Suppose we want the density of ScAlGaInN4 (Imma) to be 6.002 g/cm³, give or take 0.010 g/cm³. What biaxial strain in the (010) plane is needed? Calculations with PET-OMat-S, using UPET, will tell us. You cannot pick any setting you like, though. A run can be carried out at -1.6, -0.8, 0, +0.8 and +1.6 % only.

At -1.6 %, the first run comes out at 6.214 g/cm³. At the moment the value is too high. It helps to recall that stretching a crystal usually lowers its density. Following this, we choose 0 %, and the result is 6.073 g/cm³.

A straight line through the last two runs reaches the target at about +0.81 %. The nearest setting available is +0.8 %, which gives 6.006 g/cm³. That is close enough to the target of 6.002 g/cm³, and we can stop.

The table below lists every run described above, in the order in which they were carried out.

```json
[
  {"strain (%)": -1.6, "density (g/cm³)": 6.214},
  {"strain (%)": 0, "density (g/cm³)": 6.073},
  {"strain (%)": 0.8, "density (g/cm³)": 6.006}
]
```